### Search of crystals that contain vanadium for a crystal of given formation energy

Which of 13 crystals that contain vanadium has a formation energy of -3.1035 eV/atom, within 0.0300 eV/atom? I calculate the formation energy one candidate at a time with r2SCAN+D3(BJ) in VASP. Earlier calculations give the volume per atom of each candidate:

| candidate | structure | volume per atom (Å³) |
|---|---|---|
| NbVSe4 | R3m | 21.030 |
| VSe4 | C2/c | 23.668 |
| VTe4 | C2/c | 28.930 |
| VPtTe2S2 | P2/m | 22.539 |
| VWMo2Se8 | Pm | 20.317 |
| VTe2 | CdI2 type | 25.609 |
| VSnSe2S2 | Pm | 22.042 |
| Ti2VTe2S4 | C2/m | 21.544 |
| VSe2 | R3m | 20.310 |
| TaV2ReS8 | P2/m | 17.992 |
| VF4 | P2_1/c | 12.092 |
| VP2S6 | R3 | 20.846 |
| VS2 | R3m | 16.734 |

For crystals that contain vanadium, earlier results show volume per atom and formation energy mostly rising together: a larger volume per atom usually means a higher formation energy. I pick candidates accordingly. The search begins with VSnSe2S2, with a formation energy of -0.6513 eV/atom. Above the target, so the next candidate should have a smaller volume per atom. VS2, at 16.734 Å³, gives -1.0657 eV/atom. The result is above the target. Next is VF4, whose volume per atom is smaller at 12.092 Å³. It gives -3.0827 eV/atom. This crystal meets the target, which ends the search after three runs.